# Search over strain along [110] under uniaxial stress for a target minimum direct gap in LiLaV2O7 (I-4m2)

Calculations with PBEsol in Quantum ESPRESSO serve to locate the strain along [110] under uniaxial stress at which LiLaV2O7 (I-4m2) reaches a minimum direct gap of 0.48 eV, within 0.01 eV. Runs are possible at 0, +1, +2 and +3 % only, so the answer has to be one of these settings.

The first run, at 0 %, gives 0.51 eV. With the first setting already at the limit of the range and its result too high, every remaining candidate lies on one side. Next in line is +2 %, with a result of 0.45 eV.

A straight line through the last two runs reaches the target at about +1.0 %. The nearest available setting is +1 %, which gives 0.48 eV. This is within the tolerance, and the search ends after three runs.

All runs described above are listed below in the order in which they were made.

```
strain (%),minimum direct gap (eV)
0,0.51
2,0.45
1,0.48
```